## Which biaxial strain in the (10-10) plane brings AlInCu2O4 (P-3m1) to the target minimum optical phonon frequency?

The aim is to find the biaxial strain in the (10-10) plane at which AlInCu2O4 (P-3m1) reaches a minimum optical phonon frequency of 40 cm⁻¹, to within 1 cm⁻¹. We use PBEsol calculations, run in the unnamed plane-wave code. Calculations are only available at the following settings: -2, -1, 0, +1 and +2 %.

The first run, at +1 %, gives 55 cm⁻¹.

That is too high, and one run does not tell us which way to go, so we try a second run at 0 %. It gives 51 cm⁻¹.

Following a straight line through the last two runs, the target falls at about -2.8 %. So the next run is at -2 %, the nearest available setting, giving 39 cm⁻¹.

That is inside the tolerance for a target of 40 cm⁻¹, so we stop after three runs.

The table below lists every run from this section in the order it was carried out.

| strain (%) | min. optical phonon at Γ (cm⁻¹) |
|---|---|
| 1 | 55 |
| 0 | 51 |
| -2 | 39 |